At which pressure does the mean nearest-neighbour distance of CO2 (P6_222) reach 1.378 Å, within 0.001 Å? We answer this with PBEsol calculations in the unnamed plane-wave code. Runs can be performed at 0, 3, 6, 9 and 12 GPa, but not at any intermediate setting.

We start at 0 GPa, which gives 1.387 Å. The result so far is too high. Since pressure usually brings the atoms closer together, we move to 3 GPa, which gives 1.382 Å. The last two runs suggest, on a straight line, a setting of about 5.4 GPa. We use 6 GPa and get 1.378 Å. This is within the tolerance, so the search ends here after three runs.